The target is a change in volume per atom of −5.111 % for ZrAl2PbO6 (P4/mmm), within 0.200 %. We calculate with PET-OMAD-S in UPET to locate the pressure that gives it. Runs are available at 4, 8, 12 and 16 GPa and at no other setting.

A first calculation at 4 GPa gives −1.871 %. The opening run at the edge of the range returns a value above the target. That leaves settings on one side only, and 8 GPa comes next, with a result of −3.556 %.

A straight line through the two latest points meets the target near 11.7 GPa. At 12 GPa, the closest available setting, we obtain −5.098 %. This is within the tolerance, so the search ends.